Adjusting the share of Hf replaced by Nb to reach a target transverse speed of sound in HfB2 (P6/mmm)

Our goal is a transverse speed of sound of 5.115 km/s for HfB2 (P6/mmm), within 0.040 km/s, and the setting we can change is the share of Hf replaced by Nb. We find it by running PBEsol calculations in VASP. Only the following settings are open to us for calculations: 0, 25, 50, 75 and 100 %. Any answer must come from one of these.

The first run, at 100 %, gives 5.511 km/s. A value that is too high at an extreme setting narrows the search a good deal: only the settings on one side are left. Following this, we move on to 75 %. The calculation gives 5.294 km/s.

A linear estimate from the last two runs puts the target at about 54 %. The nearest setting we can use is 50 %, which gives 5.093 km/s. This is close enough to the target of 5.115 km/s, so the search ends after three runs.